Calculations with PET-OMAD-S in UPET are used to find the biaxial strain in the (0001) plane at which the mean nearest-neighbour distance of MgCdTeS (P3m1) comes to 2.5487 Å, to within 0.0010 Å. Calculations are available only at -3.6, -2.4, -1.2 and 0 %.

The search begins at -1.2 %, where the result is 2.5412 Å.

Stretching a crystal usually moves its atoms apart, as is known. As the value so far is too low, the search continues with 0 %, which produces 2.5487 Å. The result meets the target of 2.5487 Å within the tolerance, so the search stops after two runs.